Using PET-MAD-S 1.6 in UPET, I searched for the biaxial strain in the (0001) plane at which the calculated volume per atom of GaBAsP (R3m) equals 17.197 Å³ to within 0.050 Å³. Calculations can be carried out only at the following settings: -1.2, 0, +1.2 and +2.4 %.

My first run used 0 % and gave a value of 16.823 Å³. It is known that stretching a crystal usually gives it more volume. As my value so far was too low, I moved to +2.4 %, where the calculation gave 17.505 Å³. From a linear estimate through the last two points, the target should lie at roughly +1.3 %. I chose +1.2 % as the nearest available setting, which gave 17.165 Å³. With this value inside the tolerance, I stopped the search after three runs in total.